This search looked among 12 crystals of space group P3m1 that contain phosphorus for one with a transverse speed of sound of 2.1 km/s, within 0.1 km/s, calculating one candidate after another with PET-MAD-S 1.6 in UPET. The table below lists the mean nearest-neighbour distance of each candidate, taken from earlier calculations.

| candidate | mean nearest-neighbour distance (Å) |
|---|---|
| GaIn5SbP5 | 2.5293 |
| GaInP2 | 2.4118 |
| AlGa2As2P | 2.4130 |
| Ru2Mo2P3C | 2.3317 |
| B3AsPN | 1.7920 |
| Ga3AsPN | 2.1737 |
| Al3AsPN | 2.1482 |
| In4SbAs2P | 2.6337 |
| In3AsPN | 2.3711 |
| Ga2AsP | 2.3879 |
| Al4Sb2AsP | 2.5067 |
| YZnAgP2 | 2.5776 |

For crystals of space group P3m1 that contain phosphorus, a larger mean nearest-neighbour distance had mostly gone with a lower transverse speed of sound in earlier results, and this was used to decide which candidate to try. For Ru2Mo2P3C, the first candidate, the transverse speed of sound came out as 3.7 km/s. The result was too high. Next came In4SbAs2P, with a larger mean nearest-neighbour distance of 2.6337 Å, which gave 2.1 km/s. The crystal sought had been found, after two runs.